### Setting pressure so that HC5SIO (P2_1/c) has the wanted volume per atom

Question: at which pressure does the volume per atom of HC5SIO (P2_1/c) reach 13.178 Å³, within 0.200 Å³? Answered with r2SCAN+D4 calculations in the unnamed code. The available settings are 0, 1.5, 3, 4.5 and 6 GPa, and no runs can be made at other values.

First run at 0 GPa: 16.343 Å³. The last result is too high, and pressure lowers the volume per atom. The next run therefore uses 3 GPa and gives 13.915 Å³. From a linear estimate, the target lies at about 3.9 GPa. Running the nearest setting, 4.5 GPa: 13.304 Å³. That is near enough to 13.178 Å³, so the search ends after three runs.